The task is to find the biaxial strain in the (0001) plane at which La (P6_3/mmc) has a c-axis Drude plasma energy of 4.371 eV, within 0.005 eV. The calculations are carried out with PBEsol in the unnamed code. The set of available settings is limited to -2, -1, 0 and +1 %.

The first run, at 0 %, gives 4.304 eV. This lies below the target, and one point alone does not tell us which way to move. At -1 % we obtain 4.371 eV. That is within the tolerance, so the search finishes after two runs.